To find which of 13 crystals that contain indium has a volume per atom of 33.99 Å³ within 0.60 Å³, candidates are calculated singly with LDA in GPAW. The candidates and their known mean atomic masses are:

\begin{tabular}{lr}
\hline
candidate & mean atomic mass (u) \\
\hline
AlInBi2 (P-4m2) & 140 \\
GaInS2 (P-6m2) & 62 \\
GaInSbAs (R3m) & 95 \\
ZnAlIn (P4mm) & 69 \\
In5Ni4Cu (P4/m) & 87 \\
Ga3InP4 (P-43m) & 56 \\
GaInSbAs (P3m1) & 95 \\
AlGaIn4As6 (P3m1) & 84 \\
GaInN2 (P-4m2) & 53 \\
LiInAuSn (F-43m) & 109 \\
AlGaIn2As4 (Pmm2) & 78 \\
YScInN3 (Imm2) & 48 \\
InBPN (P-6m2) & 43 \\
\hline
\end{tabular}

Earlier data on crystals that contain indium show that the volume per atom is mostly larger where the mean atomic mass is higher. This holds for crystals that contain indium and directs the search.

First, YScInN3 is calculated: 12.32 Å³. The target lies above this value, so AlInBi2, at a higher mean atomic mass of 140 u, is calculated next: 33.59 Å³. The target is met by AlInBi2, at 33.59 Å³, after two runs.